At which biaxial strain in the (001) plane does the minimum direct gap of HfCl4 (P2/c) reach 4.376 eV, within 0.004 eV? SCAN calculations in VASP answer this. The crystal structures were relaxed with rev-vdW-DF2 beforehand. Calculations are available only at the following settings: -2, -1, 0, +1 and +2 %.

A first run is made at 0 %. It gives 4.330 eV. This is too low, and one run does not show which way to go. A second run at -2 % gives 4.285 eV. By a linear estimate, the target lies at about +2.0 %. The next run uses the nearest available setting, +2 %, and gives 4.374 eV. This is within the tolerance, which ends the search after three runs.